Setting the transverse strain of Mo6SnS8 (R-3) by strain along [0001] under uniaxial stress

Objective: find the strain along [0001] under uniaxial stress at which the transverse strain of Mo6SnS8 (R-3) reaches 0.292 %, within 0.070 %. Method: PET-MAD-S 1.6 calculations in UPET. Calculations can be carried out for -1.6, -0.8, +0.8 and +1.6 % only, and at no other setting.

The search starts at -1.6 %, which gives 0.644 %. The current value is too high. Since a crystal that is stretched in one direction usually shrinks across it, the next run uses +0.8 %. It gives -0.350 %. Drawing a straight line through the last two points puts the target near -0.75 %. The run at -0.8 %, the closest available setting, gives 0.301 %. The run at -0.8 % gives 0.301 %, which meets the target of 0.292 %. Total: three runs.